The question is which pressure brings the mean nearest-neighbour distance of SiC (wurtzite) to 1.882 Å, within 0.003 Å. It is answered by PBEsol calculations carried out with GPAW 26.7.0. Runs are available at 0, 5, 10, 15 and 20 GPa and at no intermediate or further settings.

A first run at 0 GPa results in 1.887 Å. The result so far is too high. Since pressure usually brings the atoms closer together, the next run used 5 GPa, which gave 1.873 Å. No available setting meets the target. The neighbouring settings 0 GPa and 5 GPa give results on either side of 1.882 Å, both outside the tolerance. 0 GPa comes closest with 1.887 Å, and linear interpolation places the target at about 1.8 GPa.